We want the pressure that brings the electron mean free path at 300 K of Al (fcc) to 38.81 nm, allowing 1.00 nm either way. Calculations with PBEsol in the unnamed code settle this. We can only run the calculation at 0, 5, 10, 15 and 20 GPa.

Our first run is at 20 GPa and gives 45.81 nm. A first run at the outermost setting gave a value that was too high. The only way to go from there is toward the other end, so we tried 10 GPa next and got 33.29 nm. From a straight line through the two latest points, the target should lie near 14.4 GPa. At 15 GPa, the nearest available setting, we get 39.33 nm. This is close enough to the target of 38.81 nm, and the search ends after three runs.